To identify which of 11 films with (110) faces reaches an electron affinity of 4.1 eV, within 0.2 eV, the candidates are calculated in turn with PBE in GPAW 26.7.0. For each candidate, the mean nearest-neighbour distance from earlier calculations is shown in the table.

| candidate | crystal structure | film | mean nearest-neighbour distance (Å) |
|---|---|---|---|
| AlSb(110) | zinc blende | 8.8 Å | 2.68 |
| Cs2ScInF6(110) | Fm-3m | 10.0 Å | 2.29 |
| AlP(110) | zinc blende | 15.5 Å | 2.37 |
| Rb2KCl3(110) | – | 8 Å, Rb at the surface | 3.31 |
| PtF4(110) | Fdd2 | 6.8 Å | 1.92 |
| Ge2N2O(110) | Imm2 | 8.8 Å | 1.80 |
| NbBO4(110) | I4_1/amd | 6.7 Å | 1.58 |
| Cs2CaZnBr6(110) | Fm-3m | 11.8 Å | 2.83 |
| GeSnO4(110) | I4_1md | 7.0 Å | 1.91 |
| Cs2GeF6(110) | Fm-3m | 13.0 Å | 2.13 |
| AgGaS2(110) | I-42d | 6.1 Å | 2.32 |

It is known from earlier results for films with (110) faces that the electron affinity is mostly smaller when the mean nearest-neighbour distance is larger. The search is directed accordingly. Rb2KCl3(110) is calculated first and yields 1.2 eV. As the value is too low, AlSb(110) is calculated next, its mean nearest-neighbour distance being smaller at 2.68 Å. The result is 4.1 eV. This crystal is therefore the one sought, and the search is ended.